## Search among crystals that contain magnesium for a given minimum direct gap

I want to find which of the 8 crystals that contain magnesium reaches a minimum direct gap of 3.629 eV, within 0.100 eV. To answer this I calculate one candidate at a time with PBE in SIESTA. I did not relax the structures in this step. They had been relaxed with PBEsol beforehand.

The mean atomic mass is already known for every candidate and is listed below.

| candidate | mean atomic mass (u) |
|---|---|
| Mg4ZnO5 (C2/m) | 24.26 |
| MgSiO3 (C2/m) | 20.08 |
| Mg2Zn3CdO6 (Cm) | 37.76 |
| MgZn2CdS4 (Amm2) | 49.46 |
| Mg2ZrHfO6 (P4/mmm) | 41.43 |
| MgAl4SnO8 (C2/m) | 27.07 |
| Mg2GeSnN4 (Pc) | 37.00 |
| LaMg2NbO6 (Fm-3m) | 37.64 |

Earlier results for crystals that contain magnesium show that those with a higher mean atomic mass mostly have a smaller minimum direct gap. This relation guides the choice among the candidates.

For MgSiO3, the first candidate, I get 4.863 eV. That is too high, so the next candidate should have a higher mean atomic mass. I chose MgAl4SnO8, whose mean atomic mass is 27.07 u. It gives 1.630 eV. A straight line through the last two points gives a target mean atomic mass of roughly 22.75 u. Among those left, Mg4ZnO5 is closest at 24.26 u, and its result is 3.961 eV. Result: no match. Based on the results so far and the search rule, the crystal I am looking for should have a mean atomic mass between 24.26 u and 27.07 u, but none of the untried candidates falls in that range. The closest was Mg4ZnO5, at 3.961 eV. Total effort: three runs.